Matching a target volume per atom within a set of crystals of space group P3m1 that contain silicon

Among 11 crystals of space group P3m1 that contain silicon, one with a volume per atom of 12.49 Å³, within 0.80 Å³, is to be found. Candidates are calculated one at a time with PET-OMat-S in UPET. Known in advance for all candidates is the mean atomic mass, given in the following table.

| candidate | mean atomic mass (u) |
|---|---|
| Ni5Pt3Si4 | 83 |
| MoSi3C4 | 29 |
| Si5C7 | 19 |
| Si3GeC2 | 30 |
| TiSiSnC | 52 |
| SiGe3Pb2 | 110 |
| TiSi3SnC3 | 36 |
| SiSn2 | 89 |
| Si2GeSn2Pb | 96 |
| SiPbC2 | 65 |
| NbSi7C8 | 24 |

Previous results for crystals of space group P3m1 that contain silicon indicate that a higher mean atomic mass mostly comes with a larger volume per atom. Candidates were chosen with this in mind.

A first calculation, for MoSi3C4, gives 11.05 Å³.

Below target, so the next candidate has a higher mean atomic mass: Si3GeC2 at 30 u, giving 13.16 Å³.

The target of 12.49 Å³ is met by this crystal. The search is complete after two runs.